The question is which strain along [0001] under uniaxial stress brings the minimum direct gap of Li2TaCo3O8 (R-3m) to 0.834 eV, within 0.005 eV. It is answered with PBE in SIESTA 5.4.2. Structure relaxation was done with PBEsol prior to the calculations listed here. The data set covers -2, -1, 0, +1 and +2 % and no other settings.

Run 1 is at 0 %. The result is 0.861 eV. This is too high. One run does not show which way to go, so a second run is made at −2 %. It gives 0.912 eV. A straight line through the last two runs reaches the target at about +1.1 %. The nearest available setting is +1 %. It gives 0.835 eV. The target is met within the tolerance. The search ends after three runs.

The runs are listed here in the order they were made.

```
strain (%)  minimum direct gap (eV)
0                             0.861
−2                            0.912
1                             0.835
```